Exercise: at which strain along [010] under uniaxial stress does the transverse strain of SiGeN2O (P2_1) reach −0.18 %, within 0.02 %? We answer this with calculations using PBEsol in VASP. A calculation is possible at -2, -1, +1 and +2 %, but at no other setting.

We start at −1 %. The result is 0.07 %.

We have a value that is too high. It is known that a crystal that is stretched in one direction usually shrinks across it. This points to +1 % as the next setting. That run gives −0.17 %. The run at +1 % gives −0.17 %, within the tolerance. The answer is +1 %, found after two runs.